This search finds the share of Al replaced by Sc that brings the band gap of Al3B5N8 (Cm) to 1.974 eV, with a tolerance of 0.070 eV. All runs were done with PBEsol in SIESTA. Structural relaxation was done separately, with r2SCAN, ahead of the calculations reported here. Only the settings 0, 33.3, 66.7 and 100 % can be used here, so any value in between has to be judged from these runs.

The first run, at 33.3 %, gives 2.234 eV. Since the value is too high and one run says nothing about direction, we add a run at 66.7 %, which yields 1.935 eV. This run, at 66.7 %, gives 1.935 eV and meets the target. We stop here after two runs.